At which share of S replaced by Se does the lattice parameter b of SnS (Pnma) come to 4.1881 Å, to within 0.0080 Å? This question is addressed through rev-vdW-DF2 calculations carried out in VASP. Only the settings 0, 37.5, 62.5, 87.5 and 100 % are open to calculation in the present work.

The initial run was made at 100 % and produced 4.2097 Å.

The first run used the setting at one end of the range, and its value came out too high. That leaves only the settings on one side, so 87.5 % is tried next. It gives 4.1886 Å. The tolerance is met, and the search is accordingly closed.